I used MACE-MPA-0 in MACE 0.3.16 to find which of 14 crystals that contain silicon reaches a longitudinal speed of sound of 6.72 km/s. The tolerance was 0.10 km/s, and each run covered one candidate.

Each candidate's mean atomic mass is already available. I list them below.

```
candidate       structure  mean atomic mass (u)
Ti2NbSiC4            P3m1                 33.10
Ti7IrSi8               Pm                 47.00
ZrSi5Ge2C4             R3                 35.41
NbRuSi       half-Heusler                 74.02
FeNiSi4              R-3m                 37.81
Zr2Ta5NbSi4          Cmm2                107.70
ZrHfSi2                Pm                 81.47
Cd2SiGeO6              R3                 42.15
Co4SiGe3               R3                 60.21
Cr3MoSi4               R3                 45.53
SiSnSe4            P2_1/c                 77.11
Ni6Pd2Si7Ge            Pm                 52.14
Nb3Co3Si2Ge           P-6                 64.92
Co5Pd3SiGe3          P3m1                 71.66
```

For crystals that contain silicon, earlier results link the two properties in opposite directions. Those with a higher mean atomic mass mostly have a lower longitudinal speed of sound. I picked candidates on that basis.

The search began with Co5Pd3SiGe3. That gives 4.62 km/s.

This falls short. Ti2NbSiC4 has a lower mean atomic mass, 33.10 u, so I tried it next. It gives 7.20 km/s.

A straight line through the last two points suggests a mean atomic mass of about 40.27 u. So I took Cd2SiGeO6, at 42.15 u, the closest remaining match. That gives 6.02 km/s.

The linear estimate from the last two results points to a mean atomic mass near 36.78 u. The closest remaining candidate is FeNiSi4, with 37.81 u. Its result is 6.58 km/s.

The value is too low. Next came ZrSi5Ge2C4, with a lower mean atomic mass of 35.41 u. That gives 6.66 km/s.

That matches the target of 6.72 km/s. The search ends with this crystal, after five runs.